A crystal with a minimum direct gap of 4.4 eV, within 0.2 eV, was sought among 9 crystals of three elements. The minimum direct gap was calculated for one candidate after another with AM05 in VASP 6.6.1.

Listed below is the mean nearest-neighbour distance of each candidate, taken from earlier calculations.

```
candidate         structure  mean nearest-neighbour distance (Å)
AgGaS2                I-42d                                2.346
CdZnS2                  R3m                                2.379
Zr3HfO8               P-4m2                                2.068
AlGa4Sb5              I-4m2                                2.657
LiPN2                 I-42d                                1.755
ThNiSn         half-Heusler                                2.812
Al3GaOs2                 C2                                2.573
YAlO3      cubic perovskite                                1.991
TiSiO4                F-43m                                1.656
```

For crystals of three elements, a larger mean nearest-neighbour distance has been found in earlier results to go mostly with a smaller minimum direct gap. The choice was guided by this. The search was started with AlGa4Sb5, which gave 0.2 eV. Too low a result was obtained, and the next candidate, TiSiO4, was picked for its smaller mean nearest-neighbour distance of 1.656 Å. Its result is 4.3 eV. This agrees with the target of 4.4 eV within the tolerance, and the search was concluded with this crystal. In total, two runs were made.